The question is at which share of O replaced by Cl the gap between filled and empty levels of CaMo2PbO8 (I-4) reaches 0.34 eV, within 0.04 eV. Calculations with PBEsol in SIESTA 5.4.2 answer it. The geometries come from an earlier relaxation with r2SCAN, a separate method. Calculations are available only at 0, 3.12, 6.25 and 12.5 %.

We begin with a run at 0 %. This gives 2.74 eV. With the starting setting at the edge of what is available and its result above the target, the search can only proceed in one direction. It moves to 3.12 %, where the calculation returns 0.49 eV. The last step moved toward the target but fell short. So the next setting is 6.25 %, further along. The result is 0.42 eV. Drawing a straight line through the last two results gives about 9.8 % for the target. The nearest setting available is 12.5 %. It yields 0.24 eV. The settings 6.25 % and 12.5 % are neighbours. The target of 0.34 eV lies between their results. Neither result is within the tolerance. The closer one comes from 6.25 %, with 0.42 eV. A straight line between the two results reaches the target at about 9.0 %.